Goal: find the biaxial strain in the (001) plane at which the minimum direct gap of AlGa4AsP4 (Imm2) reaches 1.354 eV, within 0.020 eV. Calculations with PBEsol in VASP 6.6.1. Runs are possible only at -1.6, -0.8, 0, +0.8 and +1.6 %.

First run at -1.6 % gives 1.442 eV. Starting at an end of the range gave a value that was too high. That leaves settings on one side only. The next run uses -0.8 % and gives 1.404 eV. The last two runs put the target at about +0.25 % on a straight line. The closest setting, 0 %, gives 1.363 eV. The target is met within tolerance after three runs. No further runs.